Searching crystals that contain nitrogen for a chosen band gap

Which of 9 crystals that contain nitrogen has a band gap of 2.4 eV, within 0.1 eV? To find out, the band gap is calculated with LAK in VASP, one candidate at a time. Before these calculations, the crystal structures were relaxed with PBEsol.

We already have the mean atomic mass of each crystal, as listed here.

```
candidate             mean atomic mass (u)
LiScI2N2 (P2_1/c)                    55.62
Hf2Nb2SiN5 (Immm)                    64.09
HfSi2N4 (P2_1/m)                     41.53
InAlN2 (Cmmm)                        42.45
GaIn3N4 (C2/m)                       58.78
Y3ScGa4In4N12 (P3m1)                 50.75
Nb2MoN3 (I4/mmm)                     53.96
TaMoN2 (P-3m1)                       76.23
AgNO3 (R3c)                          33.97
```

The search is guided by earlier results for crystals that contain nitrogen, in which a higher mean atomic mass usually came with a smaller band gap.

We begin with Y3ScGa4In4N12. Its band gap comes out as 2.1 eV.

That is too low, so the next candidate should have a lower mean atomic mass: HfSi2N4, at 41.53 u. It gives 2.9 eV.

The last two results, taken along a straight line, suggest a mean atomic mass of about 47.29 u. Among the remaining candidates, InAlN2 with 42.45 u lies closest. Its result is 2.5 eV.

This is the crystal the search was looking for, found after three runs.